We sought the strain along [100] under uniaxial stress at which the density of Mg2SiGeN4 (Pc) reaches 3.87 g/cm³ within 0.01 g/cm³, using LDA calculations in CP2K 2026.2. Calculations are available only at the following settings: -2, -1, 0, +1 and +2 %.

An initial calculation at 0 % yields 3.89 g/cm³. It is known that stretching a crystal usually lowers its density. As the value so far was too high, the search moved to +1 %, where the result was 3.86 g/cm³. The result is within the tolerance, so no further runs were required.